Runs with PET-OMat-S in UPET 0.3.1 are used to find the pressure at which SrSnO3 (I4/mcm) has a volume per atom of 13.595 Å³, to within 0.030 Å³. Calculations are available only at the following settings: 0, 1.5, 3 and 6 GPa.

The search begins at 0 GPa, which gives 13.761 Å³. Because pressure lowers the volume per atom, a value that is too high points the search towards 3 GPa, where the result is 13.477 Å³. A linear estimate from the last two runs puts the target at about 1.8 GPa. The closest setting available is 1.5 GPa, and it gives 13.615 Å³. This value is acceptable, being within the tolerance, and the search concludes with three runs in all.

The following table gives each of these runs in turn, in the order in which they were carried out.

```
pressure (GPa)  volume per atom (Å³)
0                             13.761
3                             13.477
1.5                           13.615
```